Finding the biaxial strain in the (010) plane that gives CdHg3O4 (Pm) a chosen strain normal to the plane

For CdHg3O4 (Pm), we need the biaxial strain in the (010) plane at which its strain normal to the plane comes to -1.24 % within 0.20 %. We find it with r2SCAN+D3(BJ) runs in the unnamed code. Only the settings -2, -1, +1 and +2 % are available for runs.

Starting at -1 %, the calculation yields 1.29 %.
Next comes +2 %, chosen because a crystal that is stretched in a plane usually gets thinner across it and the value so far is too high. This run gives -2.42 %.
Next, a linear estimate: about +1.0 %. The nearest available setting is +1 %, and it gives -1.19 %.
Since this falls within the tolerance, no further run is needed.